For YSi (Cmcm), the aim is a density of 4.411 g/cm³, within 0.010 g/cm³, by adjusting the biaxial strain in the (100) plane. Each run is calculated with PBE in VASP. Runs could be performed at -2.4, -1.2, 0, +1.2 and +2.4 % and at no other settings.

The initial run at 0 % yields 4.481 g/cm³. The value so far is too high. Since stretching a crystal usually lowers its density, the next setting is +1.2 %, which gives 4.409 g/cm³. The search thus ends after two runs, the target of 4.411 g/cm³ being met within the tolerance.